## Finding a crystal with a given effective electron mass among crystals of space group Pm

Let us find, among 8 crystals of space group Pm, one whose effective electron mass is 0.865 mₑ within 0.020 mₑ. We calculate the candidates one by one with MS2 in VASP 6.6.1. Before these calculations, the crystal structures had been relaxed with PBEsol.

For each candidate, the band gap is known from earlier calculations and is shown in the table.

| candidate | band gap (eV) |
|---|---|
| Y2AlBN4 | 0.494 |
| Sc2AlBN4 | 0.470 |
| AlGa2BN4 | 2.732 |
| GeSn5N8 | 0.467 |
| Cs4Pb4BrCl11 | 3.426 |
| HfSi4GeN8 | 3.002 |
| Cs4Pb4Br11Cl | 3.126 |
| Ge5SnN8 | 1.794 |

Among crystals of space group Pm, a larger band gap has mostly gone with a larger effective electron mass in earlier results, which tells us where to look. First up is Ge5SnN8, with a result of 0.206 mₑ. This is too low, so a crystal with a larger band gap is chosen next: Cs4Pb4BrCl11, with a band gap of 3.426 eV. It gives 0.856 mₑ. The result is close enough, so the search can stop here with this crystal.